Finding the thickness of a film with (100) faces that gives Ca2PtO4 (Pbam) the wanted ionisation energy

We look for the thickness of a film with (100) faces that brings the ionisation energy of Ca2PtO4 (Pbam) to 5.195 eV, to within 0.003 eV, calculating with HSE06 in the unnamed code. Only the settings 5.7, 8.6, 11.4 and 14.3 Å were available for the calculations.

We start at 14.3 Å, which gives 5.202 eV. Because the starting setting was already at the edge of the range, a result that is too high leaves the search with only one direction to move in. Trying 8.6 Å next gives 5.120 eV. Since the results at 8.6 Å and 14.3 Å bracket the target, the next run is at 11.4 Å, in between. The result is 5.194 eV. With this result inside the tolerance, we can stop the search.

Below is the full list of runs from this part of the work, in chronological order.

| thickness (Å) | ionisation energy (eV) |
|---|---|
| 14.3 | 5.202 |
| 8.6 | 5.120 |
| 11.4 | 5.194 |